# Finding the pressure at which AlN (wurtzite) reaches a target volume per atom

The question here is at which pressure the volume per atom of AlN (wurtzite) reaches 10.447 Å³, within 0.020 Å³. Calculations with MEAM in LAMMPS 22 Jul 2025 are used to answer it. Only the settings 0, 2, 4 and 8 GPa were available for the runs.

First, 4 GPa is tried, giving 10.272 Å³. It is known that pressure lowers the volume per atom. With the present value too low, the next run therefore uses 2 GPa, which yields 10.354 Å³. The last two runs, joined by a straight line, place the target at about -0.3 GPa. At 0 GPa, the nearest setting to that, the result is 10.441 Å³. Since this result is close enough to the target of 10.447 Å³, the search ends.